**Finding the pressure at which KAgIBr (R3m) reaches a target minimum direct gap**

To find the pressure that brings the minimum direct gap of KAgIBr (R3m) to 2.26 eV (tolerance 0.01 eV), we ran a series of PBE calculations in VASP. Within this study, runs can be made at 0, 0.5, 1 and 1.5 GPa and at no other setting.

Our initial setting of 1.5 GPa gives 2.29 eV.

1 GPa was tried next, because the first run, made at the end of the range of settings, gave a value that was too high and left candidates on one side only. It gave 2.26 eV. Since this result is within the tolerance, no further runs were needed. In total, the search took two runs.